We search among 13 crystals of space group Cmcm for a crystal with a mean nearest-neighbour distance of 1.79 Å, within 0.04 Å. We calculate the mean nearest-neighbour distance for one candidate at a time with SevenNet-0 in SevenNet.

The table below lists the mean atomic mass, which we know in advance for all candidates.

| candidate | mean atomic mass (u) |
|---|---|
| Nb3N5 | 43.59 |
| CaSi | 34.08 |
| VCrO4 | 27.82 |
| VAsO4 | 31.64 |
| CoCu2Sn | 76.18 |
| Na2ZnGe | 46.00 |
| Zr3AlN | 62.93 |
| NiAgO2 | 49.64 |
| ZrHfAl6 | 53.95 |
| Sb2O5 | 46.22 |
| CaPtO3 | 56.63 |
| MgSn2O5 | 42.71 |
| FePO4 | 25.14 |

For crystals of space group Cmcm, a higher mean atomic mass mostly goes with a larger mean nearest-neighbour distance in earlier results. We use this trend to choose the next candidate.

Our first calculation, for CaPtO3, gives 2.11 Å.

Since the result is too high, the next candidate has a lower mean atomic mass. Na2ZnGe (46.00 u) gives 2.81 Å.

Against expectation, the result for Na2ZnGe is further from the target, so the mean atomic mass gives only partial guidance. We keep searching. A lower mean atomic mass should lower the result, so we calculate FePO4, with 25.14 u, and find 1.61 Å.

A straight line through the last two results puts the target at a mean atomic mass of about 28.27 u. Of the remaining candidates, VCrO4 comes closest (27.82 u) and gives 1.78 Å.

This crystal fulfils the criterion, which concludes the search.